Using PBEsol+D3 in SIESTA 5.4.2, we calculate the effective electron mass of 10 crystals that contain oxygen one after the other until one reaches 2.37 mₑ within 0.06 mₑ. The following table gives, for every candidate, the minimum direct gap known from earlier calculations.

| candidate | minimum direct gap (eV) |
|---|---|
| Si2GeO6 (C222) | 4.514 |
| Mg2Zn3CdO6 (P3m1) | 1.444 |
| Na2SiO3 (Cmc2_1) | 4.354 |
| Zn2In2O5 (P6_3/mmc) | 0.854 |
| SiO2 (P6_3/mmc) | 6.102 |
| LaClO (P4/nmm) | 3.883 |
| ZnSnO3 (R32) | 1.147 |
| CaPb2O5 (C2/c) | 0.461 |
| AlGaCu2O4 (P-3m1) | 2.098 |
| GaCuO2 (R-3m) | 1.645 |

Earlier calculations on crystals that contain oxygen reveal a trend: the crystals with a larger minimum direct gap mostly show a larger effective electron mass as well. The search follows this trend.

A first calculation, for Zn2In2O5, returns 0.14 mₑ. Since the result falls short of the target, the next candidate has a larger minimum direct gap. We take Si2GeO6 (4.514 eV) and find 1.68 mₑ. This result is too low, so we turn to a crystal with a larger minimum direct gap: SiO2, whose minimum direct gap is 6.102 eV. It gives 2.38 mₑ. Here the result agrees with the target of 2.37 mₑ, which identifies this crystal as the one sought.